Which of 10 crystals of space group I4_1/a has a band gap of 1.41 eV, within 0.10 eV? The band gap is calculated for one candidate at a time, with PBEsol in GPAW 26.7.0. Each candidate has a known volume per atom. These values come from earlier calculations and are listed below.

```
candidate  volume per atom (Å³)
LaNbS4                     24.0
HfTiO4                     10.5
CaSeO4                     12.3
CaAu2O4                    13.0
SrAu2O4                    14.1
LuNbS4                     21.2
In4Pd                      22.6
BaAu2O4                    15.4
SrMoO4                     14.4
BiVO4                      12.6
```

The choice is guided by earlier results. In crystals of space group I4_1/a, a larger volume per atom mostly comes with a smaller band gap. Candidate one is BiVO4. Its calculated band gap is 2.00 eV. Too high. We move to a larger volume per atom and pick SrMoO4 (14.4 Å³). The result is 3.73 eV. The result for SrMoO4 moved away from the target. The rule of thumb failed here. Volume per atom is not all that counts. The search goes on. Since the result is too high, we look for a larger volume per atom. In4Pd has 22.6 Å³. Its result is 0.00 eV. Below target, so the search turns to a smaller volume per atom. BaAu2O4 has 15.4 Å³ and gives 1.42 eV. This is within the tolerance. It is the crystal we were looking for.